Which biaxial strain in the (001) plane gives TiSi2C3 (I-4m2) the wanted band gap

This search finds the biaxial strain in the (001) plane that gives TiSi2C3 (I-4m2) a band gap of 0.72 eV, within 0.01 eV. Each run is an LDA (VWN) calculation in FLEUR. The geometries used here were relaxed with PBE in an earlier step. Calculations are available only at -2, -1, 0, +1 and +2 %.

The first run, at 0 %, gives 0.80 eV. This is too high, and a single run does not show which way to go. A second run at +1 % gives 0.81 eV. Wrong direction. The run at -2 %, on the other side, gives 0.70 eV. A straight line through the last two runs reaches the target at about -1.5 %. The nearest available setting, -1 %, gives 0.76 eV. Between -2 % and -1 % the result crosses 0.72 eV, yet neither setting falls within tolerance. The nearer of the two is -2 %, giving 0.70 eV. Interpolating linearly between them gives about -1.7 % for the target.